**Strain along [1-100] under uniaxial stress and the uniaxial stress of Co3Si (P6_3/mmc)**

At which strain along [1-100] under uniaxial stress does the uniaxial stress of Co3Si (P6_3/mmc) come to -6.688 GPa, within a tolerance of 0.600 GPa? This is established through calculations with GFN1-xTB using tblite. The set of permitted settings comprises -3, -1.5, +1.5 and +3 % and nothing beyond these.

The first run, at -1.5 %, gives -3.342 GPa. The result so far is too high. The relation that more stretching needs more tensile stress determines the side on which the search continues, and the calculation at -3 % yields -6.745 GPa. The target is thereby reached within the tolerance, and the search closes after two runs. The exact target of -6.688 GPa would, according to interpolation between the runs, be attained at about -2.97 %.